# The biaxial strain in the (001) plane that brings SrWO4 (I4_1/a) to a chosen volume per atom

At what biaxial strain in the (001) plane does the volume per atom of SrWO4 (I4_1/a) reach 14.40 Å³, within 0.03 Å³? Calculations with PET-OMAD-S in UPET 0.3.1 answer the question. Runs were possible at a fixed set of values, namely -4.5, -3, -1.5 and 0 %.

The search begins at −4.5 %, which gives 13.73 Å³.

A known effect guides the next step: stretching a crystal usually gives it more volume. The value so far is too low. So the search moves to −3 %. That run gives 13.94 Å³.

The last two runs define a straight line. It hits the target at roughly +0.3 %. At 0 %, the nearest setting, the value is 14.42 Å³.

It lies within the tolerance of the target. No further run is needed.